Using VASP with PBE, we search for the share of Sr replaced by Ba at which the density of Sr2ZnS3 (Pnma) comes to 4.23 g/cm³ within 0.03 g/cm³. The calculations are limited to a fixed set of settings, namely 0, 12.5, 62.5, 87.5 and 100 %.

The first run, at 87.5 %, gives 4.34 g/cm³. This is too high, and a single run does not show which way to go, so a second run follows at 100 %. It gives 4.39 g/cm³. A straight line through the last two runs reaches the target at about 60 %. The nearest available setting is 62.5 %, which gives 4.22 g/cm³. This meets the tolerance, and the search ends here, having taken three runs in total.